# Setting the mean nearest-neighbour distance of TaNbC2 (R-3m) through the biaxial strain in the (0001) plane

Calculations with PET-OMat-S in UPET are used to find at which biaxial strain in the (0001) plane the mean nearest-neighbour distance of TaNbC2 (R-3m) comes to 2.2237 Å, within 0.0006 Å. Only the settings -1.5, -1, -0.5 and 0 % can be used.

First run: 0 %, giving 2.2370 Å.

So far the value is too high. We know that stretching a crystal usually moves its atoms apart. The search therefore moves to -0.5 % and obtains 2.2326 Å.

A straight line through the last two runs reaches the target at about -1.51 %. The nearest available setting is -1.5 %. It gives 2.2240 Å.

This value is within the tolerance of the target. The search took three runs in total.